# Films with (11-20) faces: search by ionisation energy

The goal is to find, among 13 films with (11-20) faces, one with an ionisation energy of 4.7 eV ± 0.1 eV. Each candidate is calculated with LDA in GPAW. Structures come from an earlier relaxation with r2SCAN. The band gap of each candidate is known from earlier calculations:

```
candidate          crystal structure              film  band gap (eV)
GaAlN2(11-20)                   P3m1             6.3 Å           2.26
MgBe2As2(11-20)                P-3m1             7.5 Å           1.12
AlGa2SbAs2(11-20)               P3m1             6.2 Å           0.23
AlGeP(11-20)                    P3m1             7.8 Å           0.55
AlBN2(11-20)                    P3m1             7.1 Å           2.53
GeSn2Te2Se(11-20)               P3m1             6.4 Å           0.70
AlGa2Sb3(11-20)                 P3m1             4.4 Å           1.14
Ba2TlPCl2(11-20)               P-6m2             8.9 Å           0.41
Cd2HgTe2Se(11-20)               P3m1             4.5 Å           1.70
Si(11-20)                        R-3  16.4 Å, H-capped           0.26
PbTe(11-20)                NiAs type             9.0 Å           0.68
Al2PN(11-20)                     R3m             8.7 Å           0.72
AlIn2Sb3(11-20)                 P3m1             9.1 Å           0.86
```

For films with (11-20) faces, earlier results link a larger band gap to a higher ionisation energy in most cases. This trend guides which candidate is tried next.

1. First, Cd2HgTe2Se(11-20) is calculated, giving an ionisation energy of 5.5 eV.
2. Above the target, so the search turns to a smaller band gap. AlIn2Sb3(11-20), at 0.86 eV, yields 4.8 eV.

This crystal matches the target of 4.7 eV, and the search ends after two runs.